Setting the uniaxial stress of FeCo3Ni3Pt (Pmm2) by way of the strain along [010] under uniaxial stress

The question is at what strain along [010] under uniaxial stress the uniaxial stress of FeCo3Ni3Pt (Pmm2) equals -4.174 GPa, give or take 0.800 GPa. Each run is a PBEsol calculation in VASP. Keep in mind that runs are restricted to -2.4, -1.2, +1.2 and +2.4 %.

At -2.4 %, the result is -8.691 GPa. So far the result is too low. We know that more stretching needs more tensile stress. That points to +1.2 %, which gives 4.085 GPa. Drawing a straight line through the last two results gives roughly -1.1 %. The nearest setting we can use is -1.2 %, and it gives -4.275 GPa. Good enough. The search is finished.

All runs described above, in the order they were made:

| strain (%) | uniaxial stress (GPa) |
|---|---|
| -2.4 | -8.691 |
| 1.2 | 4.085 |
| -1.2 | -4.275 |